GaP (zinc blende): finding the isotropic strain that gives the wanted volume per atom

This report tracks a search: we vary the isotropic strain for GaP (zinc blende) until its volume per atom reaches 18.47 Å³ within 0.07 Å³, calculating with LDA in the unnamed code. We restrict the search to -2, -1.5, 0 and +0.5 %, since the setup allows runs at these settings only.

Our first run uses 0 % and returns 19.59 Å³. The result so far is too high. Since a stretched lattice has more volume per atom, the search moves to -2 %, which gives 18.44 Å³. The result matches 18.47 Å³ within the tolerance, and the search stops after two runs. If we interpolate between the runs, exactly 18.47 Å³ falls at about -1.948 %.